For PbTe (rock salt), we search for the biaxial strain in the (001) plane that gives a volume per atom of 32.379 Å³, within 0.200 Å³, using MS2 as implemented in GPAW. We compute this quantity only at -3, -1.5, 0, +1.5 and +3 %.

At 0 %, the calculation yields 33.325 Å³. With the current value too high, we turn to −1.5 %, because stretching a crystal usually gives it more volume. This run yields 32.355 Å³. This run satisfies the tolerance and completes the search. By interpolation between the runs, the exact target of 32.379 Å³ corresponds to about −1.46 %.